At which biaxial strain in the (100) plane does the band gap of Sc3Al2N5 (C2/m) reach 0.151 eV, within 0.010 eV? Calculations with PBEsol in Quantum ESPRESSO 7.5 answer this. We are restricted to runs at -4.5, -3, -1.5 and 0 %.

The search begins with a run at 0 %, which gives 0.399 eV. Next comes -1.5 %, which gives 0.322 eV. It is chosen because the first run, made at the extreme setting, gave a value that was too high, so only settings on the opposite side are left to try. A straight line through the last two runs reaches the target at about -4.8 %. The nearest available setting is -4.5 %, which gives 0.154 eV. This is within the tolerance of the target, so the search ends here.